## A survey of crystals of four elements for a prescribed maximum zone-centre phonon frequency without LO shift

Which of 9 crystals of four elements has a maximum zone-centre phonon frequency without LO shift of 109.23 cm⁻¹, to within 20.00 cm⁻¹? To answer this, the maximum zone-centre phonon frequency without LO shift is calculated with PET-OMAD-S in UPET for one candidate at a time. The table below lists the bulk modulus of each candidate, taken from earlier calculations.

```
candidate    structure  bulk modulus (GPa)
Cd2HgSeS2         Imm2               56.41
LiZnPtSn         F-43m              106.16
Sc2Cd2P2C        P-6m2               92.43
Al2B2Sb3As         R3m               67.85
AlB5Sb3N3           Pm               75.92
ZnSn2Pb3Te6       C2/m               43.44
TaVMo2C4           R3m              311.30
Hf2TiMoN4          R3m              248.16
HfVWC2             R3m              234.25
```

For crystals of four elements, earlier results suggest that a higher bulk modulus usually accompanies a higher maximum zone-centre phonon frequency without LO shift, and the candidates are chosen with this in mind.

Sc2Cd2P2C is calculated first and gives 610.96 cm⁻¹.

Since the value exceeds the target, the next candidate should have a lower bulk modulus. The choice falls on ZnSn2Pb3Te6 (43.44 GPa), which gives 119.13 cm⁻¹.

The result matches the target of 109.23 cm⁻¹, so this crystal is the one sought.